What we set out to find was the thickness of a film with (11-20) faces that brought the surface energy of TiSiC2 (P3m1) to 2.08 J/m² within 0.01 J/m², using PBEsol calculations in Quantum ESPRESSO 7.5. Only the settings 4.9, 6.5, 8.1 and 9.7 Å are admissible for the calculations.

To begin with we ran at 4.9 Å, and the result was 2.24 J/m². That first run, at the outermost setting, gave a value that was too high. Nothing lay past it, so we went the other way to 6.5 Å, and the result was 2.10 J/m². The direction was right but the step was too short. The next run, further on at 8.1 Å, gave 2.08 J/m². That was within the tolerance, so we stopped there.